Pressure required for a given transverse speed of sound of Au2Bi (cubic Laves)

Target: transverse speed of sound of Au2Bi (cubic Laves) equal to 1.341 km/s ± 0.007 km/s, varying the pressure. Method: PBEsol, run in VASP. Only the settings 0, 2, 4 and 6 GPa can be computed.

The search begins at 4 GPa, where the value obtained is 1.438 km/s. Too high. With one point the direction is undetermined, so the next run is at 0 GPa: 1.339 km/s. The result lies within the tolerance, so the search ends here.